We search for the biaxial strain in the (111) plane that gives CdS (zinc blende) a volume per atom of 25.19 Å³ within 0.03 Å³. The volume per atom is calculated with PET-MAD-S 1.6 in UPET. Only the settings -2.25, -1.5, -0.75 and 0 % are available for calculation.

A first calculation at -2.25 % gives 24.75 Å³. The search has so far given a value that is too low. We used the fact that stretching a crystal usually gives it more volume to choose the next setting. That setting is -1.5 %. The result is 24.96 Å³. From a straight line through the last two results, the target lies at about -0.68 %. The next run is at -0.75 % and gives 25.17 Å³. The target is met within the tolerance. The search ends with this run.